The question for AlGaInAs3 (Pmm2) is this: at which strain along [001] under uniaxial stress does its band gap come to 0.428 eV, within 0.006 eV? Calculations with PBEsol in VASP will tell us. We should keep in mind that runs are possible only at -0.75, 0, +0.75 and +1.5 %.

Our first run is made at 0 % and returns 0.441 eV.

This is too high, and a single run does not tell us which way to move, so we make a second run at -0.75 %. It gives 0.469 eV.

The last step went the wrong way, so we turn to the other side, to +0.75 %. It gives 0.409 eV.

Between the neighbouring settings 0 % and +0.75 % the result passes through the target of 0.428 eV, but neither of them lands within the tolerance. The best we can offer is 0 %, at 0.441 eV. A straight line through the two results suggests that the target corresponds to roughly +0.30 %.